My question here is which of 13 crystals of two elements reaches a maximum zone-centre phonon frequency without LO shift of 282 cm⁻¹, with a tolerance of 10 cm⁻¹. I answered it by calculating candidates one after another with rVV10 in the unnamed code. I list here the mean atomic mass of the candidates, a quantity already available for all of them.

| candidate | structure | mean atomic mass (u) |
|---|---|---|
| NiCl2 | R-3m | 43.2 |
| TiCu | NiAs type | 55.7 |
| H8C13 | P-1 | 7.8 |
| CrS2 | P-3m1 | 38.7 |
| GaSe | P6_3/mmc | 74.3 |
| AuO2 | rutile | 76.3 |
| MoTe2 | R3m | 117.0 |
| GeS | Pnma | 52.3 |
| PbSe | P4/nmm | 143.1 |
| WSe2 | R3m | 113.9 |
| LiAu | CsCl type | 102.0 |
| WTe2 | R3m | 146.3 |
| HgO | Pnma | 108.3 |

In earlier results for crystals of two elements, the mean atomic mass and the maximum zone-centre phonon frequency without LO shift have mostly moved in opposite directions, a higher mean atomic mass going with a lower maximum zone-centre phonon frequency without LO shift. I follow this trend in picking the next candidate.

I began with MoTe2, for which the maximum zone-centre phonon frequency without LO shift comes out as 269 cm⁻¹.

Too low. The next choice is therefore HgO, with a lower mean atomic mass of 108.3 u. Its result is 534 cm⁻¹.

The straight line through the previous two points meets the target at a mean atomic mass near 116.6 u. I chose WSe2, at 113.9 u, as the nearest remaining candidate and found 287 cm⁻¹.

That matches the target of 282 cm⁻¹, and the search among the crystals is complete.